### Finding a crystal with a given formation energy among crystals of space group Imm2 that contain carbon

This record follows a search through 10 crystals of space group Imm2 that contain carbon for a formation energy of 0.2321 eV/atom, within 0.0500 eV/atom. Each candidate is calculated in turn with PBE, using the unnamed code. Earlier calculations provide the volume per atom for all candidates. They are collected here.

```
candidate	volume per atom (Å³)
ZrSi2SnC2	15.88
Si2GeSnC2	15.42
Si7C3	13.69
TaNb2CN2	11.05
Ti4MoCN4	9.79
Si4Ge4SnC	20.64
Ta3WMoC5	10.91
ZrSi4Ge4C	20.40
SnGeSiC	18.42
Si2SnPbC2	18.81
```

We rely on a trend seen in earlier results for crystals of space group Imm2 that contain carbon. Those with a larger volume per atom mostly have a higher formation energy.

The search begins with TaNb2CN2, and the result is −0.8754 eV/atom. Since the value falls short of the target, Si2SnPbC2 was taken next because of its larger volume per atom of 18.81 Å³. The result is 0.2367 eV/atom. The search therefore ends with this crystal.